# Search for the share of In replaced by Pb that yields a specified lattice parameter a in InPd3 (Cu3Au type)

Calculations with LDA, performed in VASP, are used to find the share of In replaced by Pb that brings the lattice parameter a of InPd3 (Cu3Au type) to 3.93 Å within 0.01 Å. Runs are possible at 0, 25, 50, 75 and 100 % only, and no other settings were considered.

Starting at 25 %, the calculation yields 3.96 Å. The result exceeds the target. The direction of change cannot be inferred from one run alone, so a second run is made at 50 %. It gives 3.97 Å. As the previous change increased the deviation from the target, the next run is carried out at 0 % on the opposite side and gives 3.94 Å. The target value, 3.93 Å, is thus reached within the tolerance, and the search was stopped.